At which share of Ge replaced by Ti does the refractive index of GeO2 (rutile) come to 2.33, to within 0.03? This question is addressed through PBE calculations carried out in VASP 6.6.1. It should be noted that results can be obtained only at 25, 50, 75 and 100 %.

The initial run was made at 50 % and produced 2.51. The result lies above the target. Since one run alone does not indicate the direction of change, a further calculation was performed at 75 %. It gave 2.65.

On a straight-line estimate through the last two results, the target lies at about 18 %. The next run was therefore made at 25 %, the nearest possible setting, and gave 2.31. The result is within the tolerance, so no further runs are required.